Finding a crystal with the wanted volume per atom among crystals of three elements

Using PBEsol in VASP, we go through 12 crystals of three elements one at a time, looking for a volume per atom of 12.676 Å³ within 0.700 Å³.

The mean atomic mass is already known for every candidate, as listed below.

\begin{tabular}{lrr}
\hline
candidate & structure & mean atomic mass (u) \\
\hline
ScRuB & P-62m & 52 \\
CdPbSe2 & R-3m & 119 \\
MnCoN & Pnma & 43 \\
IrWO5 & I4mm & 65 \\
GdAg2Si2 & I4/mmm & 86 \\
CaTi2S4 & spinel & 38 \\
YAl3N4 & R-3m & 28 \\
Fe3NiO4 & Pmmm & 36 \\
Fe3CoB4 & Pm & 34 \\
HfCrC & P3m1 & 81 \\
Cd5Te3Se2 & Cm & 110 \\
GaCN2 & P6\_3/mmc & 27 \\
\hline
\end{tabular}

Earlier results give a guide for crystals of three elements: when the mean atomic mass is higher, the volume per atom is mostly larger as well.

1. The first candidate is Fe3NiO4, and its volume per atom comes out as 9.459 Å³.
2. Too low, so we move to a higher mean atomic mass and try ScRuB (52 u), which gives 12.552 Å³.

That matches 12.676 Å³ within the tolerance, so this crystal is our answer.